Of 9 crystals that contain antimony, one is sought whose estimated Vickers hardness comes to 3.96 GPa, within 0.07 GPa. Each candidate is calculated in turn with PET-OMat-S in UPET.

The following table lists the bulk modulus for every candidate, taken from earlier calculations.

| candidate | bulk modulus (GPa) |
|---|---|
| Ga3InSbAs3 (Pmm2) | 51.3 |
| In3SbP2 (Imm2) | 48.6 |
| Al2In3Sb3As2 (Imm2) | 46.1 |
| AlGa6In5Sb9As3 (Cm) | 43.2 |
| In3SbAsP (Imm2) | 46.2 |
| AlGa3Sb4 (P-43m) | 47.2 |
| Al3SbAsP (Imm2) | 63.9 |
| Ga3SbAsP (Cm) | 56.2 |
| Ga3SbAsP (Imm2) | 57.0 |

For crystals that contain antimony, earlier results link a higher bulk modulus to a higher estimated Vickers hardness in most cases. The choice of the next candidate follows this trend. Starting with AlGa6In5Sb9As3, the result is 3.63 GPa. This is too low, so the next candidate has a higher bulk modulus: Al2In3Sb3As2, at 46.1 GPa. It gives 3.65 GPa. The value is too low. With a higher bulk modulus of 48.6 GPa, In3SbP2 is next and gives 4.00 GPa. This is the crystal that was looked for, and the search stops here.